At which biaxial strain in the (0001) plane does the density of states near the Fermi level of V2C (CdI2 type) reach 0.584 states/eV per atom, within 0.004 states/eV per atom? I answer this question with PBEsol calculations in the unnamed plane-wave code. For this question, I am limited to 0, +0.75, +1.5 and +2.25 %.

A run at 0 % comes first, and it yields 0.530 states/eV per atom. Since I began at an extreme setting and the value was too low, every remaining candidate lies on one side of it. I therefore move to +0.75 % and obtain 0.555 states/eV per atom.

From the last two runs, a straight line suggests about +1.62 %. I take +1.5 %, the nearest available setting, which gives 0.582 states/eV per atom. That is close enough to the target of 0.584 states/eV per atom, and I stop after three runs.

Here, in the order in which I made them, are all the runs discussed so far.

| strain (%) | DOS within 0.2 eV of the Fermi level (states/eV per atom) |
|---|---|
| 0 | 0.530 |
| 0.75 | 0.555 |
| 1.5 | 0.582 |